A search among crystals of space group Imm2 for a prescribed effective hole mass

Which of 14 crystals of space group Imm2 has an effective hole mass of 0.72 mₑ, within 0.07 mₑ? To answer this, the effective hole mass is calculated candidate by candidate at the PBE level using VASP.

The band gap of each candidate, known from earlier calculations, is listed below.

```
candidate     band gap (eV)
Y2Sc3Al2N7              0.5
CaHfAl2O6               4.2
B5SbP4                  0.5
Al3In2Sb4As             0.3
Ga5SbP4                 0.5
Zn5Te2SeS2              1.0
Zr2HfGeO8               2.1
Mg2Zn2SiGeO8            2.3
Ga2In3P5                0.7
Al5SbP4                 0.6
Mg4Zn3O7                2.1
MgZn6CdO8               0.9
ScPb2SbO6               2.8
Zn3Cd4Se7               0.6
```

Among crystals of space group Imm2, previous calculations show that a larger band gap generally accompanies a larger effective hole mass. The selection is informed by this correlation.

The initial calculation, for Al3In2Sb4As, returns an effective hole mass of 0.07 mₑ.

Since the result lies below the target, the next candidate should have a larger band gap. The choice is Zn5Te2SeS2 (1.0 eV), giving 0.25 mₑ.

A linear estimate based on the two latest results gives a band gap of about 2.8 eV. The closest remaining crystal, ScPb2SbO6 (2.8 eV), yields 0.75 mₑ.

The result for ScPb2SbO6, 0.75 mₑ, meets the target, completing the search after three runs.